The goal is the biaxial strain in the (001) plane that brings the band gap of Li4Nb4SO7 (Cm) to 1.29 eV, within 0.01 eV. We calculate with PBEsol in VASP 6.6.1. Runs exist only at the following settings: 0, +0.75, +1.5 and +2.25 %.

At 0 %, the first calculation yields 1.35 eV. A value that is too high at the outermost setting leaves only one direction open. The search therefore tries +0.75 % next and obtains 1.32 eV.

A straight line through the two latest runs hits the target at roughly +1.50 %. At +1.5 %, the nearest available setting, the result is 1.29 eV. That matches the target of 1.29 eV within the tolerance, and the search ends after three runs.